## Setting the minimum direct gap of SiO2 (Fddd) by variation of strain along [001] under uniaxial stress

Calculations with PBEsol, performed in Quantum ESPRESSO, were used to establish at which strain along [001] under uniaxial stress the minimum direct gap of SiO2 (Fddd) came to 5.526 eV within a tolerance of 0.005 eV. Only the settings 0, +1.2, +2.4 and +3.6 % were accessible to the calculations.

The initial setting was 0 %, for which 5.625 eV was obtained. Because the opening run sat at an extreme of the range and its result exceeded the target, the search continued from the one side left open. Setting +2.4 % was tried next and yielded 5.566 eV.

The last two results, joined by a straight line, pointed to roughly +4.0 %. Since +3.6 % was the nearest available setting, the run was made there, giving 5.524 eV. This met the target of 5.526 eV within the tolerance, and no further runs were made.